Search for the biaxial strain in the (11-20) plane that gives Li16Nb2N8O (R-3) a target in-plane stress

The question is at which biaxial strain in the (11-20) plane the in-plane stress of Li16Nb2N8O (R-3) reaches -2.764 GPa, within 0.300 GPa. Calculations with PET-OMat-S in UPET answer it. The set of accessible settings is limited to -1.5, -0.75, +0.75 and +1.5 %.

Run 1: +0.75 %. Result: 1.215 GPa. The last result was too high. It follows from physics that more stretching needs more tensile stress. The search accordingly proceeds to -0.75 %. The run gives -1.296 GPa.

Drawing a straight line through the last two runs puts the target at about -1.63 %. The run is made at -1.5 %, as close as possible. It gives -2.701 GPa. The target of -2.764 GPa is met within the tolerance. The search stops here.